**The biaxial strain in the (010) plane that gives Si2GeO6 (C222) a chosen band gap**

For Si2GeO6 (C222), the aim is to locate the biaxial strain in the (010) plane at which the band gap equals 4.628 eV within 0.004 eV. The runs below were done with PBEsol in VASP 6.6.1. For this question the available runs cover -1.6, -0.8, 0, +0.8 and +1.6 % only.

The opening run is made at 0 % and comes out at 4.588 eV. This is too low, and since a single run does not show which way to go, a second one is made at -1.6 %, giving 4.626 eV. The result lies within the allowed deviation from the target, so the search ends after two runs.